Target: a formation energy of -0.726 eV/atom, within 0.030 eV/atom. Candidates: 12 crystals that contain tantalum. Method: r2SCAN+D3(BJ) in GPAW, one crystal per run.

For each candidate we already have the mean nearest-neighbour distance from previous calculations, as listed here:

```
candidate          mean nearest-neighbour distance (Å)
YTaSe4 (P-6m2)                                    2.72
TaTeS (P-6m2)                                     2.63
TaSnS4 (P2/m)                                     2.48
TaNbTe2Se2 (P3m1)                                 2.66
TaIrTe4 (Pmn2_1)                                  2.68
ScTaP2Cl2 (P-6m2)                                 2.60
TaMoS4 (P-6m2)                                    2.43
TaW3S8 (Pmm2)                                     2.41
TaNbTe2SeS (P3m1)                                 2.62
TaBiP2Cl2 (P-6m2)                                 2.72
TaMoTe2S2 (P3m1)                                  2.55
TaS2 (R3m)                                        2.47
```

In earlier results for crystals that contain tantalum, candidates with a larger mean nearest-neighbour distance mostly showed a higher formation energy. That trend guides the selection here. The first candidate is ScTaP2Cl2, and its formation energy comes out at -0.542 eV/atom. Too high. We move to a crystal with a smaller mean nearest-neighbour distance, namely TaMoTe2S2 (2.55 Å), which gives -0.721 eV/atom. That result is within the tolerance, so this crystal is the one sought.